### In-plane stress of Mn3Ga2InNi6 (P-3m1) as a function of biaxial strain in the (0001) plane

Problem: find the biaxial strain in the (0001) plane for which the in-plane stress of Mn3Ga2InNi6 (P-3m1) equals 6.5 GPa within a tolerance of 0.7 GPa. Calculations use PBE in the unnamed code. Consider only -2.4, -1.2, +1.2 and +2.4 %, since runs at any other setting are not possible here.

The first run, at -2.4 %, gives -7.3 GPa. The current result is too low. It is known that more stretching needs more tensile stress. The search therefore moves to -1.2 %, which gives -3.6 GPa. From the last two runs, a linear estimate gives +2.1 %. The run at the nearest setting, +2.4 %, yields 6.6 GPa. The target is met at +2.4 %, where the calculation gives 6.6 GPa. This required three runs.